For BaSb2 (P2_1/m), the aim is a density of 5.83 g/cm³, within 0.01 g/cm³, by adjusting the biaxial strain in the (001) plane. Each run is calculated with PET-OMat-S in UPET. Calculations are available only at -1.5, 0, +1.5 and +3 %.

The initial run at 0 % yields 5.79 g/cm³.

Since stretching a crystal usually lowers its density and the present value is too low, -1.5 % is the natural next setting. It yields 5.85 g/cm³.

Neither -1.5 % nor 0 %, adjacent among the available settings, gives a result within the tolerance, although the target of 5.83 g/cm³ lies between them. The better of the two is -1.5 %, with 5.85 g/cm³. A straight line through both results meets the target at roughly -1.0 %.